At which biaxial strain in the (001) plane does the minimum direct gap of BaTiO3 (P4mm) reach 2.44 eV, within 0.01 eV? This is determined by calculations with PBEsol in CP2K. The structures used here were obtained beforehand by relaxation with PBE. No settings other than -1, 0, +1 and +2 % were considered in the calculations.

The first run, at 0 %, gives 2.33 eV. The result lies below the target. To find the direction, a second run is performed at +2 %, which yields 2.14 eV. A straight line through the last two runs reaches the target at about -1.2 %. The nearest available setting is -1 %, which gives 2.44 eV. The target 2.44 eV is thereby reached within the tolerance, and no further runs were made.